### Finding the share of Hf replaced by Zr at which Hf3AlN (Cmcm) reaches a target lattice parameter c

Target: a lattice parameter c of 8.9334 Å for Hf3AlN (Cmcm), with a tolerance of 0.0070 Å. We vary the share of Hf replaced by Zr and calculate each case with r2SCAN in the unnamed code. Only 0, 33.3, 66.7, 83.3 and 100 % are possible settings for a run here.

Starting from 33.3 %, we obtain 8.8707 Å. Too low, and with a single point the direction is unclear. A second run at 0 % gives 8.8547 Å. We stepped the wrong way, so we turn around to 66.7 %. The result is 8.8862 Å. Right direction, too short a step. At 83.3 %, further on, we get 8.9370 Å. That is within the tolerance, so the search stops here. Between the runs, a setting of about 82.1 % would hit 8.9334 Å exactly.